Using rVV10 in the unnamed plane-wave code, candidates from 9 crystals that contain arsenic are calculated one after another until one has a volume per atom of 27.405 Å³, within 0.400 Å³.

The table gives the known mean atomic mass for every candidate.

| candidate | mean atomic mass (u) |
|---|---|
| As4Te4SeS (P2/m) | 92.1 |
| BiAsTe3 (C2/m) | 133.3 |
| MoAsBr (P-6m2) | 83.6 |
| In2B3As2N3 (R3m) | 45.4 |
| AlB2As3 (Amm2) | 45.6 |
| As2Se3 (C2/m) | 77.4 |
| GaAsP2Te6 (R3) | 97.2 |
| As3PS6 (Pm) | 44.8 |
| SnAsBr (P3m1) | 91.2 |

Earlier results for crystals that contain arsenic show that those with a higher mean atomic mass mostly have a larger volume per atom. This guides the choice here.

The search starts with GaAsP2Te6, which gives 31.197 Å³. Above the target. A lower mean atomic mass is tried with MoAsBr (83.6 u), which gives 20.974 Å³. On a straight line through the last two points, the target lies near a mean atomic mass of 92.2 u. As4Te4SeS (92.1 u) is nearest and yields 27.381 Å³. That matches the target of 27.405 Å³, so this is the crystal sought. The search ends after three runs.